# Finding the biaxial strain in the (0001) plane at which ZnSiN2 (R3m) reaches a given minimum direct gap

The task is to find the biaxial strain in the (0001) plane at which ZnSiN2 (R3m) has a minimum direct gap of 0.51 eV, within 0.02 eV. For this, calculations are made with PBE in GPAW. For the relaxation of the crystal structures, which was done before these calculations, PBEsol had been used. Calculations can be run only at the following settings: -2.4, -1.2, 0, +1.2 and +2.4 %.

The first run is made at 0 %, and a value of 0.74 eV is obtained. This value is too high. From a single run it cannot be told in which direction to go, so a second run is made at -2.4 %. It gives 0.90 eV. The next setting is found with a straight line through the last two runs, which meets the target at about +3.4 %. At +2.4 %, the nearest setting available, a value of 0.51 eV is obtained. This is within the tolerance, so the search is complete.